### Screening crystals that contain europium for a chosen maximum atomic spin moment

The question is which of 13 crystals that contain europium has a maximum atomic spin moment of 6.745 μB. A tolerance of 0.009 μB is allowed. Each candidate is calculated one at a time with PBE in the unnamed plane-wave code. Earlier calculations give the volume per atom of each candidate. The table lists these values.

```
candidate   structure  volume per atom (Å³)
SrEu3O4         Pm-3m                  16.6
KEuAl2Au2          Cm                  24.3
Eu2MnCrAs4       Imm2                  20.8
Eu2MnCrSb4       Imm2                  25.8
EuOs4Sb12        Im-3                  24.7
Eu2TeS         P4/mmm                  30.4
EuGd2O3          Imm2                  19.9
CaEu          WC type                  42.3
BaEuO2         P4/mmm                  19.1
NaEuInHg       P4/nmm                  28.2
BaEuSi4         P-3m1                  23.1
EuPd2As2       P4/mmm                  19.9
BaEu3O4         Pm-3m                  17.7
```

The choice rests on earlier results for crystals that contain europium. There, a larger volume per atom mostly comes with a larger maximum atomic spin moment. The search begins with BaEu3O4. It gives 6.639 μB. The value is too low. We choose BaEuSi4, whose volume per atom is larger, at 23.1 Å³. It returns 6.669 μB. This is too low. So a crystal with a larger volume per atom comes next. That is Eu2MnCrSb4, with a volume per atom of 25.8 Å³. It gives 6.741 μB. That is the crystal we wanted. The search took three runs.